The strain along [111] under uniaxial stress at which ZnTe (zinc blende) reaches a target volume per atom

Runs with PET-MAD-S 1.6 in UPET are used to determine the strain along [111] under uniaxial stress at which ZnTe (zinc blende) has a volume per atom of 29.00 Å³, within 0.02 Å³. Calculations are available only at 0, +1, +2 and +3 %.

A first run at 0 % yields 28.52 Å³. At this stage the result is too low. It is known that stretching a crystal usually gives it more volume, so the search moved to +2 %, which gave 28.84 Å³.

The last two runs, joined by a straight line, reach the target at approximately +3.0 %. The next run is therefore at +3 %, which gives 29.00 Å³. This lies within the tolerance, so the search ends here.

The runs discussed, in the order in which they were done:

```
strain (%)  volume per atom (Å³)
0                          28.52
2                          28.84
3                          29.00
```